BiSBr (Pnma), band gap. Want 2.53 eV, within 0.01 eV. Will scan share of Br replaced by Cl. LAK calculations in VASP. Relaxation was done separately, with PBE+D3(BJ). We can compute at 0, 25, 50, 75 and 100 % and at no other settings.

At 50 % the value is 2.47 eV. Too low. Probe at 25 % to find the direction. It gives 2.48 eV. Closer, still short. Further to 0 %. Result: 2.54 eV. The result is within the tolerance. The search is finished after three runs.